**Searching crystals of space group C2 for a chosen band gap**

The search covers 8 crystals of space group C2, looking for one with a band gap of 0.904 eV, within 0.020 eV. Each candidate is calculated separately with r2SCAN+SOC in the unnamed plane-wave code.

From earlier calculations, the formation energy of each candidate is already known:

<table>
<tr><th>candidate</th><th>formation energy (eV/atom)</th></tr>
<tr><td>Cd2SiGeAs2P2</td><td>−0.2003</td></tr>
<tr><td>Li2ZnSiSe2S2</td><td>−1.0650</td></tr>
<tr><td>ZnAg2SiSe2S2</td><td>−0.5152</td></tr>
<tr><td>MgZnSi2Sb2As2</td><td>−0.1688</td></tr>
<tr><td>ZnHg2Te3</td><td>−0.2579</td></tr>
<tr><td>ZnCu2SiSe2S2</td><td>−0.5838</td></tr>
<tr><td>ZnAu2SiSe2S2</td><td>−0.3537</td></tr>
<tr><td>Cu3Au2Sn</td><td>0.0083</td></tr>
</table>

Earlier results for crystals of space group C2 show that those with a higher formation energy mostly have a smaller band gap. This guides the choice of the next candidate.

The first candidate is MgZnSi2Sb2As2, with a band gap of 0.642 eV. The result is too low. Aiming higher, we pick a candidate with a lower formation energy, namely ZnHg2Te3 with −0.2579 eV/atom, and obtain 0.776 eV. A linear estimate from the last two results points to a formation energy near −0.3430 eV/atom. The closest remaining candidate is ZnAu2SiSe2S2, with −0.3537 eV/atom, and its result is 0.906 eV. The value lies within the tolerance, which makes this crystal the answer to the search.